We require a crystal, from 14 crystals of two elements, whose mean nearest-neighbour distance is 2.825 Å (tolerance 0.050 Å). Each candidate is calculated in turn with SevenNet 0.13.0 at the SevenNet-l3i5 level. The candidates and their known mean atomic masses are listed below.

| candidate | structure | mean atomic mass (u) |
|---|---|---|
| WO3 | ReO3 type | 57.96 |
| Nb2O5 | C2/m | 37.97 |
| IrRu6 | P-3m1 | 114.09 |
| YB6 | Pm-3m | 21.97 |
| MgSi | P-1 | 26.20 |
| PbS | rock salt | 119.63 |
| RbO | Immm | 50.73 |
| ZnAl3 | Cu3Au type | 36.58 |
| Ta2As3 | C2/m | 117.33 |
| RuRe | P-3m1 | 143.64 |
| HfSe | WC type | 128.73 |
| Ni3Ru | Pmmn | 69.29 |
| InPt3 | Cu3Au type | 175.01 |
| La3Al | Cu3Au type | 110.93 |

For crystals of two elements, previous results indicate that the mean nearest-neighbour distance is mostly larger where the mean atomic mass is higher. The choice of the next candidate follows this trend.

The first calculation, for WO3, yields 1.931 Å.

The value falls short of the target. We therefore moved to RuRe, whose mean atomic mass is higher at 143.64 u, and obtained 2.680 Å.

The last two results, joined by a straight line, point to a mean atomic mass of about 160.23 u. InPt3, with 175.01 u, is the closest remaining candidate and gives 2.867 Å.

That matches the target of 2.825 Å, so this is the crystal being looked for.